**Finding a crystal with a wanted effective electron mass among crystals of four elements**

We searched 10 crystals of four elements for an effective electron mass of 2.163 mₑ within 0.030 mₑ, calculating one candidate at a time with MS2 in GPAW 26.7.0. These calculations use structures relaxed with r2SCAN. The table lists the minimum direct gap of each candidate, taken from earlier calculations.

\begin{tabular}{lr}
\hline
candidate & minimum direct gap (eV) \\
\hline
Tl2GeSnCl6 (Pm) & 3.143 \\
LiScAg2Cl6 (Fm-3m) & 2.144 \\
AlB2SbP2 (P3m1) & 1.204 \\
LuAlGa2O6 (R3) & 3.557 \\
Cs2GeSnCl6 (Pm) & 3.734 \\
LuAlGa2S6 (R3) & 1.559 \\
NaGeNO (R3m) & 0.846 \\
ZnIn4CdO8 (F-43m) & 1.326 \\
Mg2HfGeO6 (Cc) & 3.614 \\
Sc2GaInSe6 (R3) & 1.267 \\
\hline
\end{tabular}

The choice is guided by earlier results for crystals of four elements: where the minimum direct gap is larger, the effective electron mass is mostly larger. The first candidate is LuAlGa2O6, with an effective electron mass of 0.307 mₑ. Too low. Next is Cs2GeSnCl6, with the larger minimum direct gap of 3.734 eV, giving 2.159 mₑ. That is within tolerance. This crystal is the one looked for, and the search ends.